SiGe (Pmma): biaxial strain in the (100) plane for a specified density

This search finds the biaxial strain in the (100) plane for which SiGe (Pmma) reaches a density of 3.85 g/cm³, with a tolerance of 0.01 g/cm³. Runs use PBE in GPAW. Permitted settings for the runs are -2.4, -1.2, 0, +1.2 and +2.4 %. Intermediate values are not available.

The first run, at +2.4 %, gives 3.64 g/cm³. The value is too low. Since stretching a crystal usually lowers its density, the next run uses 0 %, which gives 3.79 g/cm³. A straight-line estimate gives about -1.0 %. The nearest setting, -1.2 %, yields 3.86 g/cm³. That meets the target within the tolerance. The search stops here after three runs.